# Worked example: choosing from crystals that contain oxygen by minimum direct gap

Among 12 crystals that contain oxygen, which one has a minimum direct gap equal to 1.9 eV, to within 0.1 eV? We answer this by calculating the minimum direct gap of candidates in turn, using LAK in VASP. For each candidate the formation energy has been calculated before, and the values are listed in the table.

```
candidate           formation energy (eV/atom)
NaLaTi2O6 (P4/mmm)                      −3.413
KScZr2O6 (Amm2)                         −3.380
ZrSiO4 (F-43m)                          −3.268
SiO2 (rutile)                           −2.843
HfO2 (Pca2_1)                           −3.928
ZrO2 (P4_2/nmc)                         −3.803
HfTiPb2O6 (Amm2)                        −2.810
Ba2TiSnO6 (Fm-3m)                       −3.011
SrTiAl2O6 (R32)                         −3.096
TaAlPb2O6 (P4/mmm)                      −2.551
Ba3Y2O5F2 (I4/mmm)                      −3.645
SrPt2PbO6 (P-6m2)                       −1.293
```

Among crystals that contain oxygen, a higher formation energy has mostly gone with a smaller minimum direct gap in earlier results, and this guides which candidate to try. For the first candidate, HfO2, we obtain a minimum direct gap of 5.3 eV. That is too high, so we turn to a crystal with a higher formation energy: TaAlPb2O6, whose formation energy is −2.551 eV/atom. It gives 2.2 eV. The result is above the target. The next candidate should have a higher formation energy, and SrPt2PbO6, at −1.293 eV/atom, gives 1.9 eV. With this result we have found the crystal sought, and the search ends.